## Band gap among crystals of space group R-3m

This section looks for a band gap of 2.506 eV, to within 0.200 eV, among 9 crystals of space group R-3m. The band gap of each candidate is computed separately with HSE06@PBE in GPAW. All calculations start from structures relaxed with PBE. For all candidates, the mean atomic mass is known in advance:

<table>
<tr><th>candidate</th><th>mean atomic mass (u)</th></tr>
<tr><td>Cs4HfSnI12</td><td>130.65</td></tr>
<tr><td>CaCdI2F2</td><td>74.05</td></tr>
<tr><td>CaCN2</td><td>20.03</td></tr>
<tr><td>CsNaF2</td><td>48.47</td></tr>
<tr><td>CaHgI2F2</td><td>88.74</td></tr>
<tr><td>CsRbF2</td><td>64.09</td></tr>
<tr><td>ZrSn3S8</td><td>58.65</td></tr>
<tr><td>LuYSe2F2</td><td>76.64</td></tr>
<tr><td>K2BrCl</td><td>48.39</td></tr>
</table>

Earlier results for crystals of space group R-3m show that those with a higher mean atomic mass mostly have a smaller band gap. This trend guides the choice of candidates.

Starting with K2BrCl, the result is 5.614 eV. Being above the target, this calls for a higher mean atomic mass. CaHgI2F2, at 88.74 u, gives 3.702 eV. Above the target, the search moves to a higher mean atomic mass and takes Cs4HfSnI12 (130.65 u). This gives 1.342 eV. After three runs, the search was closed without finding the sought crystal. The results indicate that a match requires mean atomic mass from 88.74 u to 130.65 u. None of the candidates not yet computed lies within these bounds. The best result was 1.342 eV, obtained for Cs4HfSnI12.